To find where the Poisson's ratio of PbS (rock salt) comes to 0.2670, within 0.0003, we vary the share of S replaced by Te and calculate each setting with r2SCAN in VASP. Only the settings 0, 25, 50, 75 and 100 % are available for calculation.

The search opens at 0 % with a result of 0.2680.
The search starts at an extreme setting, and the value there is too high. That leaves only one direction to go. Setting 25 % comes next and yields 0.2664.
The target of 0.2670 falls in the gap between neighbouring settings 0 % and 25 %, and both results miss it by more than the tolerance. The search therefore settles on the nearer one, 25 %, with 0.2664, and notes that a straight line between the two results meets the target at about 16 %.